# How biaxial strain in the (0001) plane controls the mean nearest-neighbour distance of LaY (WC type)

For LaY (WC type), the mean nearest-neighbour distance depends on biaxial strain in the (0001) plane. Which value gives 3.517 Å, within 0.001 Å? LDA calculations in GPAW decide. We may pick from 0, +1.2, +2.4 and +3.6 %. No other setting can be run.

At +2.4 %, the first run gives 3.519 Å.

Above target. To learn which way to move, a second run is made at +3.6 %. It gives 3.517 Å.

This is within the tolerance. The search ends.